**Biaxial strain in the (001) plane needed for a given volume per atom in Al10Ni3Rh2 (P4/mmm)**

Search over biaxial strain in the (001) plane for Al10Ni3Rh2 (P4/mmm). Target volume per atom: 16.68 Å³ ± 0.06 Å³. Method PBEsol, program Quantum ESPRESSO. The grid of settings is fixed at 0, +1.5, +3 and +4.5 %, so every run has to use one of these.

Run 1: 0 %, result 15.59 Å³. As stretching a crystal usually gives it more volume, a value that is too low calls for a step toward +1.5 %. That run gives 15.94 Å³. The last two runs put the target at about +4.7 % on a straight line. The closest setting, +4.5 %, gives 16.71 Å³. The target is met within tolerance after three runs. No further runs.

The table below lists every run from this entry in order of execution.

<table>
<tr><th>strain (%)</th><th>volume per atom (Å³)</th></tr>
<tr><td>0</td><td>15.59</td></tr>
<tr><td>1.5</td><td>15.94</td></tr>
<tr><td>4.5</td><td>16.71</td></tr>
</table>